The aim was a density of 14.97 g/cm³ for CoAgAu2 (C2/m), within 0.01 g/cm³, by adjusting the strain along [100] under uniaxial stress. All runs were EAM calculations in LAMMPS 22 Jul 2025. The set-up only allows runs at -0.8, 0, +0.8 and +1.6 %, so I can't check any intermediate values.

The first run, at 0 %, gave 15.04 g/cm³. So far the value had come out too high. As stretching a crystal usually lowers its density, the sensible next step was +0.8 %, and that run gave 15.01 g/cm³. A straight line through the last two runs reaches the target at about +1.87 %. The nearest available setting is +1.6 %, which gave 14.97 g/cm³. That falls within the tolerance, so no further runs were needed.

The table below gathers all of those runs, in the order they were made.

```
strain (%)  density (g/cm³)
0                     15.04
0.8                   15.01
1.6                   14.97
```